We searched for the thickness of a film with (0001) faces that brings the band gap of AlGaO3 (R-3) to 2.802 eV within 0.050 eV, using PBEsol in VASP. Runs are available only at 4.4, 8.8, 13.3 and 17.7 Å.

First result: 3.697 eV, at 8.8 Å. This exceeds the target, but a single run cannot show the direction. At 17.7 Å, the second run yields 3.782 eV.

The step went astray. At 4.4 Å, on the other side, the result is 2.827 eV. That matches 2.802 eV within tolerance, so the search stops here, after three runs.